To find a crystal among 10 crystals that contain oxygen with a density of 7.240 g/cm³, within 0.100 g/cm³, the candidates were calculated one by one with SevenNet-l3i5, using SevenNet.

The following table lists the known mean atomic mass of each candidate.

| candidate | mean atomic mass (u) |
|---|---|
| SrCaTi2O6 (P4mm) | 31.9 |
| RuGeO4 (Cmmm) | 39.6 |
| LuYAl2O6 (Imm2) | 41.4 |
| BaHfFe2O6 (P4/mmm) | 52.4 |
| ScMnBi2O6 (R3) | 61.4 |
| SrLaCuBO5 (P4bm) | 42.3 |
| Ca3SnO (Pm-3m) | 51.0 |
| KScZr2O6 (Amm2) | 36.2 |
| AlAuO2 (P6_3/mmc) | 64.0 |
| Mg2HfTiO6 (Fm-3m) | 37.1 |

Earlier results for crystals that contain oxygen showed that those with a higher mean atomic mass mostly had a higher density, and this guided the choice of candidates.

The calculation for SrCaTi2O6, the first candidate, gave 4.346 g/cm³. The value fell short of the target, and Ca3SnO, whose mean atomic mass of 51.0 u was higher, was calculated next. It gave 3.711 g/cm³. For Ca3SnO the result went the wrong way, which showed that the mean atomic mass alone did not determine the outcome. The search was nevertheless continued. To bring the value up, the search moved to a higher mean atomic mass: ScMnBi2O6, with 61.4 u, gave 7.537 g/cm³. The result was too high. A candidate with a lower mean atomic mass was therefore chosen, BaHfFe2O6 at 52.4 u, and it gave 7.246 g/cm³. The search therefore ended with this crystal, which came within the tolerance of the target.